# Search over thickness of a film with (001) faces for a chosen band gap of Mg2ZnO3 (Immm)

I looked for the thickness of a film with (001) faces that gives Mg2ZnO3 (Immm) a band gap of 1.442 eV, allowing 0.020 eV either way. The calculations use PBEsol in VASP 6.6.1. The crystal structures were relaxed beforehand with PBE, not with the method used here. The available runs cover 4.5, 9.1, 13.6 and 18.1 Å and nothing in between.

My first calculation is at 13.6 Å. It gives 1.391 eV. Since the result is too low and one point gives no direction, I add a run at 18.1 Å. It gives 1.443 eV. This lies close enough to the target of 1.442 eV, and I stopped after two runs.